Matching a set effective electron mass within crystals that contain cadmium

The task is to find, among 10 crystals that contain cadmium, the one with an effective electron mass of 0.51 mₑ within 0.02 mₑ. Calculations with PBEsol in GPAW treat the candidates one by one. The following table gives the band gap of each candidate from earlier calculations.

| candidate | band gap (eV) |
|---|---|
| Mg6Zn4CdHgO12 (P1) | 1.1 |
| CaCd2P2 (P-3m1) | 0.9 |
| Cd3TeO6 (P2_1/c) | 0.6 |
| Mg5Cd3S8 (Cmm2) | 2.2 |
| Zn2CdSeS2 (P3m1) | 0.6 |
| BeCdF4 (Cmmm) | 3.7 |
| BaCdCl2F2 (R-3m) | 3.2 |
| Cd2SiGeO6 (P2_1/c) | 1.8 |
| BaCdF4 (R-3m) | 3.8 |
| MgTiCdSnO6 (R3) | 2.6 |

Earlier results for crystals that contain cadmium show that those with a larger band gap mostly have a larger effective electron mass. This guides the choice of candidates.

1. Starting with Mg5Cd3S8, the search obtains 0.22 mₑ.
2. That is too low, so the next candidate has a larger band gap: BaCdF4, with a band gap of 3.8 eV. It gives 0.52 mₑ.

This matches the target of 0.51 mₑ, and the search ends after two runs.